### Which of the crystals that contain lutetium reaches a wanted transverse speed of sound

Among 12 crystals that contain lutetium, I search for a transverse speed of sound of 2.714 km/s within 0.050 km/s, using PET-MAD-S 1.6 in UPET for one candidate after another.

Each candidate's mean atomic mass is known beforehand and appears below.

| candidate | structure | mean atomic mass (u) |
|---|---|---|
| LuZnAgP2 | P3m1 | 82.03 |
| LuPdGe | P6_3mc | 118.01 |
| LuS | rock salt | 103.52 |
| Lu4Se3S | Pm-3m | 121.11 |
| LuAuPF | R3m | 105.48 |
| LuYCl6 | Fm-3m | 59.57 |
| LuYP4C4 | P4/m | 43.58 |
| LuYF6 | P2/m | 47.23 |
| LuHg | CsCl type | 187.78 |
| LuAl2GaS6 | R3 | 49.10 |
| LuScF6 | P2/m | 41.74 |
| LuMgCuAs2 | P3m1 | 82.53 |

Earlier results for crystals that contain lutetium show that those with a higher mean atomic mass mostly have a lower transverse speed of sound. I used this to choose among the candidates.

My first calculation is for LuMgCuAs2 and gives 2.540 km/s. That is too low, so I take a crystal with a lower mean atomic mass next: LuYCl6, with 59.57 u. It gives 2.495 km/s. The result for LuYCl6 moved away from the target, against the rule of thumb, so the mean atomic mass is not all that counts. I continue the search. To bring the value up, I pick LuScF6, with a lower mean atomic mass (41.74 u), and get 2.832 km/s. A linear estimate from the last two results points to a mean atomic mass near 47.98 u. The closest remaining candidate is LuYF6, at 47.23 u, which gives 2.709 km/s. With this result, the search is complete. This is the crystal I was after.